**Finding a crystal with a given Young's modulus among crystals that contain zinc**

We look for a crystal with a Young's modulus of 44.14 GPa, within 7.00 GPa, among 10 crystals that contain zinc. Each candidate is calculated separately with MACE-MPA-0, using MACE.

Earlier calculations provide the formation energy for every candidate. These values are collected in the following table.

```json
[
  {"candidate": "Zn2TeSe", "structure": "P-6m2", "formation energy (eV/atom)": -0.282},
  {"candidate": "Mg3ZnO4", "structure": "Pm-3m", "formation energy (eV/atom)": -2.491},
  {"candidate": "Zn2CrTe3", "structure": "Imm2", "formation energy (eV/atom)": -0.271},
  {"candidate": "BaZn2AsP", "structure": "P3m1", "formation energy (eV/atom)": -0.645},
  {"candidate": "MgZnCu2O4", "structure": "Pmmm", "formation energy (eV/atom)": -1.350},
  {"candidate": "ZnAl2Ga2CdO8", "structure": "C2/m", "formation energy (eV/atom)": -2.125},
  {"candidate": "CaZnCd2O4", "structure": "Amm2", "formation energy (eV/atom)": -1.668},
  {"candidate": "ZnAu2Sn2Pb", "structure": "R3m", "formation energy (eV/atom)": -0.122},
  {"candidate": "Zn3Be2Se4S", "structure": "R3m", "formation energy (eV/atom)": -0.721},
  {"candidate": "MgHf4ZnO10", "structure": "Amm2", "formation energy (eV/atom)": -3.305}
]
```

Earlier results for crystals that contain zinc show that those with a higher formation energy mostly have a lower Young's modulus. This trend guides the choice of the next candidate.

1. We begin with BaZn2AsP, for which the calculation gives 74.52 GPa.
2. The result lies above the target, so the next choice is Zn2CrTe3, with a higher formation energy of -0.271 eV/atom. This gives 39.74 GPa.

This is the crystal the search was looking for, so no further candidates need to be checked.